Which of these 11 crystals that contain molybdenum reaches a Young's modulus of 89.5 GPa (within 5.0 GPa)? We check one candidate after another with SevenNet-0 calculations in SevenNet 0.13.0.

Here is the volume per atom of each candidate, taken from earlier calculations.

```
candidate  structure  volume per atom (Å³)
TiMoB3          Cmcm                 9.459
IrMoO5          Amm2                13.739
CoMo2         I4/mcm                14.210
HfMoO4        P2_1/c                12.534
MoB2        P6_3/mmc                 9.248
W5MoSi3C3       P31m                12.822
VMoSi4          C2/m                13.264
AlRu2Mo       P4/mmm                14.278
TiNbAlMo       F-43m                16.419
Nb2V2WMo        C2/m                16.277
Co2Ru3Mo3        R32                13.847
```

The choice is guided by a trend seen in earlier results for crystals that contain molybdenum: the ones with a larger volume per atom mostly have a lower Young's modulus. First up is HfMoO4, with a Young's modulus of 167.3 GPa. The result is above the target, so we move to a larger volume per atom and try AlRu2Mo, at 14.278 Å³. It gives 107.9 GPa. Too high, so the next candidate should have a larger volume per atom. We take Nb2V2WMo (16.277 Å³) and get 91.7 GPa. The result falls inside the tolerance, so this crystal is the one we were after.